Crystals that contain oxygen: search by minimum direct gap

Problem: which of 14 crystals that contain oxygen has a minimum direct gap of 11.76 eV within 0.20 eV? The minimum direct gap is calculated one candidate at a time with GLLB-SC in GPAW. Structures: relaxed with PBE prior to these calculations. For every candidate the mean atomic mass is available in advance:

| candidate | mean atomic mass (u) |
|---|---|
| SrZrO3 (Amm2) | 45.4 |
| KCaCO3F (P-6m2) | 22.6 |
| ZrHf3O8 (P4/mmm) | 62.9 |
| SiO2 (R32) | 20.0 |
| AlPO4 (I-4) | 20.3 |
| NaZrTiBiO6 (Cm) | 46.7 |
| ZrTi2GeO8 (P2) | 32.3 |
| HfO2 (P4_2/nmc) | 70.2 |
| Al3GaO6 (Cm) | 24.7 |
| BPO4 (I-4) | 17.6 |
| Ge2N2O (Imm2) | 37.9 |
| Si3GeO8 (Cmmm) | 23.7 |
| CuScO2 (P6_3/mmc) | 35.1 |
| SnSiO4 (Pmn2_1) | 35.1 |

Among crystals that contain oxygen, a higher mean atomic mass has in earlier results mostly gone with a smaller minimum direct gap. The choice of candidates follows this rule.

Starting with CuScO2, the calculated minimum direct gap is 4.65 eV. The result falls short of the target. The next candidate has a lower mean atomic mass: BPO4 (17.6 u), giving 11.65 eV. The tolerance is met, and this crystal is the one looked for. The search took two runs.